The volume per atom of SrGeO3 (cubic perovskite) is to be brought to 10.933 Å³, within 0.040 Å³, by choosing the pressure. Calculations use MS2 in VASP. Only the settings 0, 5, 10 and 15 GPa are available for calculation.

The search starts at 0 GPa, which gives 11.243 Å³. The search has so far given a value that is too high. We used the fact that pressure lowers the volume per atom to choose the next setting. That setting is 10 GPa. The result is 10.712 Å³. From a straight line through the last two results, the target lies at about 5.8 GPa. The next run is at 5 GPa and gives 10.959 Å³. This is within the tolerance. The search is complete.